For WMoSe4 (P-6m2), which biaxial strain in the (0001) plane brings the mean nearest-neighbour distance to 2.4956 Å, within 0.0009 Å? Each trial is an LDA calculation in GPAW. The available settings are -1.6, -0.8, 0, +0.8 and +1.6 %. There are no runs at any other setting.

The first run is at +1.6 % and gives 2.5142 Å.
The value so far is too high. Since stretching a crystal usually moves its atoms apart, the next setting to try is 0 %, on the side that this points to. It gives 2.5043 Å.
Draw a straight line through the last two points: it hits the target near −1.41 %. We take −1.6 %, the closest setting, and get 2.4953 Å.
That is within the tolerance, so the search stops here.